Searching point defects in crystals that contain selenium for a given change in volume per atom

In this exercise I search 11 point defects in crystals that contain selenium for a change in volume per atom of 0.471 %, within 0.100 %, calculating one candidate at a time with MACE-MPA-0+D3(BJ) in MACE.

From earlier calculations I already know the distance to the site's neighbours of every candidate:

```
candidate,crystal structure,defect,mean distance to neighbours (Å)
Ga4TeSe3,P3m1,"P-doped, cell of 32 atoms",2.3497
Mo2TeSe2S,P3m1,"As-doped, cell of 36 atoms",2.5623
W2Mo2SeS7,Cm,"Sb-doped, cell of 24 atoms",2.5683
Sn2SeS3,P3m1,"16.7% Br, −1% biaxial strain in the (0001) plane",2.9543
Bi3TeSe2,P3m1,25% Cl,2.9604
W3MoSe8,P-6m2,"As-doped, cell of 36 atoms",2.5405
Hf2SeS3,P3m1,"Cl-doped, cell of 24 atoms",2.6253
Sb2SeSI2,Pmn2_1,"Si-doped, cell of 24 atoms",2.3013
W2SeS3,P3m1,12.5% Ta,2.4901
Cd2SeSO8,Pm,"In-doped, cell of 24 atoms",2.2195
Mo4TeSe5S2,P3m1,"Cl-doped, cell of 36 atoms",2.5366
```

For point defects in crystals that contain selenium, a larger distance to the site's neighbours has mostly gone with a larger change in volume per atom in earlier results, and this guides my choice.

I begin the search with As-doped W3MoSe8 and obtain −0.371 %. The result is below the target. I therefore choose Cl-doped Hf2SeS3, with a larger distance to the site's neighbours of 2.6253 Å, and get 0.408 %. The result for Cl-doped Hf2SeS3 is 0.408 %, which meets the target. I stop here after two runs.